Calculations with LAK in VASP 6.6.1 were used to find which of 15 crystals of space group Cm has a minimum direct gap of 3.60 eV, within 0.10 eV. We calculated one candidate at a time. Before these calculations, the structures were relaxed with r2SCAN, which is a different method. The following table lists the mean atomic mass, which is known for every candidate.

| candidate | mean atomic mass (u) |
|---|---|
| Sc2Al3InCd3O12 | 38.80 |
| Zn2Cd3HgTe6 | 119.51 |
| Ga5SbAs3P | 72.61 |
| Si7Ge9 | 53.14 |
| Ge2BiSbTe5 | 123.78 |
| Y4AlGaN6 | 44.70 |
| Mg2Cd2Te3Se | 91.90 |
| Al2GaIn5N8 | 50.62 |
| Zr2TiGeO8 | 35.91 |
| GaInAsP | 72.61 |
| Y3Sc4N7 | 38.90 |
| Al6AsN5 | 25.57 |
| BaSrSb2O6 | 56.45 |
| K2Na2H4SeS3 | 25.28 |
| MgZn3O4 | 35.56 |

Among crystals of space group Cm, a higher mean atomic mass mostly goes with a smaller minimum direct gap, according to earlier results. We use this to guide the search. For the first candidate, Y4AlGaN6, the minimum direct gap came out as 2.67 eV. The last result fell short of the target. We therefore moved to a lower mean atomic mass and calculated K2Na2H4SeS3 (25.28 u), obtaining 3.61 eV. It is therefore the crystal that was looked for. The search required two runs.